The task is to find, among 10 crystals of space group I-4 that contain sulfur, one whose band gap is 2.65 eV to within 0.10 eV. Each candidate is calculated in turn with r2SCAN+rVV10 in VASP. Before these calculations, the structures were relaxed with a different method, r2SCAN. The following table gives the known mean atomic mass of each candidate.

| candidate | mean atomic mass (u) |
|---|---|
| ZnAl2S4 | 35.4 |
| HfSnS4 | 70.9 |
| ZnAu2SnS4 | 88.3 |
| GaCuHg2S4 | 82.8 |
| MoSnS4 | 57.1 |
| ZnIn2S4 | 60.5 |
| Li2ZnSnS4 | 40.8 |
| MgHg4S5 | 98.7 |
| ZnGa2S4 | 47.6 |
| Al2CuAuS4 | 55.3 |

Since earlier results for crystals of space group I-4 that contain sulfur show the band gap mostly falling as the mean atomic mass rises, we choose candidates with this in mind.

We start with MoSnS4. The calculation gives 0.21 eV. Too low. We therefore choose ZnAl2S4, whose mean atomic mass is lower (35.4 u), and find 3.63 eV. A straight line through the last two results puts the target at a mean atomic mass of about 41.6 u. Of the remaining crystals, Li2ZnSnS4 comes nearest (40.8 u), and it gives 2.68 eV. The result fits the target of 2.65 eV, so this is the crystal we wanted. In all, the search took three runs.